Which of the films that contain fluorine has the electron affinity we want

We're looking among 13 films that contain fluorine for one with an electron affinity of 2.4 eV, to within 0.2 eV. We work through them one by one, using PBE in the unnamed plane-wave code.

Earlier calculations give us the band gap for each candidate, listed here:

| candidate | crystal structure | film | band gap (eV) |
|---|---|---|---|
| LuYSe2F2(11-20) | R-3m | 8.1 Å | 2.3 |
| Cd3Cl2F4(111) | – | 10 Å, Cl at the surface | 2.9 |
| K2MgMnF6(110) | C2/m | 9.3 Å | 2.2 |
| Cs2TlMoF6(110) | Fm-3m | 13.5 Å | 1.0 |
| NaFeF3(110) | Cmcm | 9.0 Å | 0.3 |
| RbTlSnF6(11-20) | P3m1 | 6.2 Å | 4.8 |
| AgHF2(10-10) | R-3m | 6.7 Å | 1.0 |
| CsKY2F8(11-20) | – | 8 Å, Cs at the surface | 6.4 |
| SrF2(110) | fluorite | 10.4 Å | 5.4 |
| Cs5Cl3F2(110) | – | 14 Å, F at the surface | 3.5 |
| SnF2(001) | P4_12_12 | 10.7 Å | 3.3 |
| Cd3H2F4(111) | – | 10 Å, H at the surface | 2.2 |
| Cs2YAgF6(110) | Fm-3m | 6.6 Å | 3.1 |

In films that contain fluorine, the trend from earlier results is that the electron affinity is mostly smaller where the band gap is larger. We'll let that guide the choice.

We start with LuYSe2F2(11-20), and its electron affinity comes out at 3.0 eV. Since the result is above the target, we pick Cd3Cl2F4(111) with its larger band gap of 2.9 eV. That gives 5.3 eV. So Cd3Cl2F4(111) took us further from the target, even though band gap said otherwise. Band gap is only a rough guide, and the search continues. Since the result is above the target, we pick CsKY2F8(11-20) with its larger band gap of 6.4 eV. That gives 1.0 eV. From a straight line through the last two results, the target sits at about 5.3 eV in band gap. Nearest of the remaining candidates is SrF2(110) (5.4 eV), which gives 1.0 eV. This is too low. A crystal with a smaller band gap is next. This is SnF2(001), with a band gap of 3.3 eV. It gives 2.3 eV. So the search stops here: this crystal is the one, found after five runs.